### Finding the strain along [110] under uniaxial stress that gives Ta3NbRu4 (I4/mmm) a set uniaxial stress

The strain along [110] under uniaxial stress is sought at which the uniaxial stress of Ta3NbRu4 (I4/mmm) comes to −5.51 GPa (tolerance 0.50 GPa). Method: PBEsol in VASP. The available settings are -1.6, -0.8, +0.8 and +1.6 %, and no others.

A first run at +0.8 % yields 2.53 GPa. So far the value is too high, and more stretching needs more tensile stress. This points to −0.8 %, giving −2.67 GPa. The last two runs, joined by a straight line, point to about −1.67 %. At −1.6 %, the closest available, the result is −5.47 GPa. The result is close enough to −5.51 GPa, so the search is complete after three runs.

Each run described so far appears below, first to last.

```
strain (%)  uniaxial stress (GPa)
0.8                          2.53
−0.8                        −2.67
−1.6                        −5.47
```